The question is which of 8 crystals of space group Im-3m that contain platinum has a mean nearest-neighbour distance of 2.5648 Å, within 0.0100 Å. The mean nearest-neighbour distance is calculated for one candidate at a time with PET-OMAD-S in UPET. For each candidate, the mean atomic mass is known in advance:

```
candidate  mean atomic mass (u)
Zr4Pt7Ge6                 127.4
Cd7Pt3                    137.2
Pt3Sn7                    141.6
Zn7Pt3                    104.3
Ga7Pt3                    107.3
Al4Ni3Pt                   59.9
In7Pt3                    138.9
Tl4Pt                     202.5
```

Earlier results for crystals of space group Im-3m that contain platinum show a trend. Those with a higher mean atomic mass mostly have a larger mean nearest-neighbour distance. This guides the choice of candidate.

The search starts with Tl4Pt. The result is 2.8282 Å. The value is too high. The search moves to a lower mean atomic mass. For Ga7Pt3, with 107.3 u, the result is 2.5714 Å. With this result the search is complete after two runs. This crystal is the answer.